## Which of the crystals that contain magnesium has the desired bulk modulus?

Which of the 13 crystals that contain magnesium has a bulk modulus within 5.00 GPa of 134.98 GPa? I calculated the candidates in turn with PET-MAD-S 1.6, using UPET 0.3.1. For each candidate, the mean nearest-neighbour distance from earlier calculations is as follows.

| candidate | structure | mean nearest-neighbour distance (Å) |
|---|---|---|
| MgZnO2 | P3m1 | 1.97 |
| MgSiN2 | P3m1 | 1.78 |
| Mg4As2O9 | P-3c1 | 1.88 |
| MgCd3O4 | Pm-3m | 2.31 |
| Mg2Zn2TeSe3 | P3m1 | 2.54 |
| Mg2Zn3CdTe6 | P3m1 | 2.70 |
| Li2MgSn | P6_3/mmc | 2.81 |
| Li2MgPb | P6_3/mmc | 2.85 |
| Mg2SeS | Cm | 2.48 |
| MgAuF3 | cubic perovskite | 2.13 |
| MgGa2GeN4 | I-4 | 1.92 |
| Mg3Zn5Te8 | Pm | 2.67 |
| Mg2Zn2HF7 | Cm | 1.90 |

For crystals that contain magnesium, previous results indicate that the mean nearest-neighbour distance and the bulk modulus tend to move in opposite directions: where the mean nearest-neighbour distance is larger, the bulk modulus is mostly lower. This informs the order of candidates.

The first candidate is MgGa2GeN4, with a calculated bulk modulus of 175.12 GPa.

That is too high, so the next candidate should have a larger mean nearest-neighbour distance: MgAuF3, at 2.13 Å. It gave 100.60 GPa.

A linear estimate from the last two results points to a mean nearest-neighbour distance near 2.03 Å. The closest remaining candidate is MgZnO2, at 1.97 Å, which gives 131.76 GPa.

This crystal is therefore the one that was sought.